A search over the pressure for a chosen mean nearest-neighbour distance of Nb (bcc)

We determine, through calculations with PET-OMAD-S in UPET, the pressure at which the mean nearest-neighbour distance of Nb (bcc) equals 2.8360 Å within 0.0020 Å. Only the settings 0, 1.5, 3 and 6 GPa were available for the calculations, and any answer must be drawn from them.

Starting at 6 GPa, the calculation returns 2.7991 Å. The value so far was too low. Because pressure usually brings the atoms closer together, the next run used 1.5 GPa, which gave 2.8256 Å.

The straight line through the two latest points crosses the target at about -0.3 GPa, and the nearest available setting, 0 GPa, yields 2.8350 Å. That is close enough to the target of 2.8360 Å, and the search is complete after three runs.